## Finding a target maximum zone-centre phonon frequency without LO shift among crystals of three elements

We search among 11 crystals of three elements for one with a maximum zone-centre phonon frequency without LO shift of 878 cm⁻¹. A difference of 30 cm⁻¹ is allowed. Each candidate is calculated in turn with PET-MAD-S 1.6 in UPET.

We start from the mean atomic mass, which is known for all candidates:

```
candidate  structure  mean atomic mass (u)
TaNb2C3           Cm                  67.1
In2CuAg         Pmm2                 100.3
W3MoS12       P4/mmm                  64.5
NbVN2           Pmm2                  43.0
NbAlC            R3m                  44.0
Au3AsSe4       I-42m                 122.7
ZnGeN2          Ima2                  41.5
TaW2Mo2           Cm                 148.1
Hf5GeN8          I-4                  76.9
Zr2GaSb3       P-4m2                 102.9
HgPb3Se4        R-3m                 142.3
```

Among crystals of three elements, a higher mean atomic mass mostly goes with a lower maximum zone-centre phonon frequency without LO shift. Earlier results show this. It guides our choice.

Our first choice is HgPb3Se4. The calculated maximum zone-centre phonon frequency without LO shift is 151 cm⁻¹. Too low. We need a lower mean atomic mass, so we take NbVN2 (43.0 u). It gives 643 cm⁻¹. The value is below the target. Next comes ZnGeN2, whose mean atomic mass is lower at 41.5 u. The result is 888 cm⁻¹. This crystal meets the target of 878 cm⁻¹. The search ends after three runs.